# Finding the share of Al replaced by In that gives Al (fcc) a desired mean nearest-neighbour distance

We want to find the share of Al replaced by In at which Al (fcc) has a mean nearest-neighbour distance of 3.0769 Å, to within 0.0300 Å, using r2SCAN calculations in the unnamed code. Calculations are available only at the following settings: 0, 25, 50, 75 and 100 %.

The search opens with a run at 75 %, which gives 3.2374 Å. The value is too high, and the direction to move is not yet known, so a second run follows at 25 %. It yields 2.9680 Å. A linear estimate from the last two points puts the target near 45 %, so we run at 50 %, the closest setting, and obtain 3.0716 Å. This is within the tolerance, so the search ends here after three runs.